What thickness of a film with (110) faces puts the mean nearest-neighbour distance of Au (fcc) at 2.73 Å? Within 0.01 Å is good enough. We try settings one by one with LDA in the unnamed code. Runs are possible at 5.7, 11.4, 17.2 and 22.9 Å. That's the full list.

Let's begin at 22.9 Å. We get 2.82 Å.
The first run used the extreme setting. Its value came out too high. That leaves one direction. We try 17.2 Å and get 2.81 Å.
Good direction. Not enough, though. We push on to 11.4 Å and get 2.79 Å.
Right direction, too small a step. Next is 5.7 Å. Result: 2.74 Å.
This one is within the tolerance. So we are finished. It took four runs.

Here is the full list of runs, in the order they were done.

<table>
<tr><th>thickness (Å)</th><th>mean nearest-neighbour distance (Å)</th></tr>
<tr><td>22.9</td><td>2.82</td></tr>
<tr><td>17.2</td><td>2.81</td></tr>
<tr><td>11.4</td><td>2.79</td></tr>
<tr><td>5.7</td><td>2.74</td></tr>
</table>